Screening crystals that contain aluminium for a prescribed volume per atom

We search 9 crystals that contain aluminium for a volume per atom of 13.720 Å³, allowing a tolerance of 0.700 Å³. Each candidate is treated individually with GPAW 26.7.0 at the PW91 level. The mean atomic mass of each candidate, already known, is listed below.

```
candidate,mean atomic mass (u)
ScAlCu2O4 (P-3m1),32.9
La2ScAlO6 (P4/mmm),44.6
NbAlRu2 (Heusler),80.5
Lu2ScAlO6 (P4/mmm),51.8
Al4SbAs3 (P-43m),56.8
ScAlIn2O6 (P4/mmm),39.8
GaAlSb2 (P-4m2),85.1
GaAlP2 (P-4m2),39.7
AlSb (wurtzite),74.4
```

As earlier results for crystals that contain aluminium show, candidates whose mean atomic mass is higher usually have a volume per atom that is larger as well. The search is steered by this trend.

For the first candidate, AlSb, the calculation yields 29.923 Å³.

With the result too high, ScAlCu2O4 is selected for its lower mean atomic mass (32.9 u). Its calculated value is 11.644 Å³.

Drawing a straight line through the last two points, the target corresponds to a mean atomic mass near 37.6 u. Of those left, GaAlP2 is closest at 39.7 u, and its result is 21.052 Å³.

We report a negative outcome for this search. The available results, together with the rule used to guide it, place the mean atomic mass of the wanted crystal between 32.9 u and 39.7 u. No candidate that remains untested falls in this window. Among the crystals evaluated, ScAlCu2O4 came closest, with 11.644 Å³.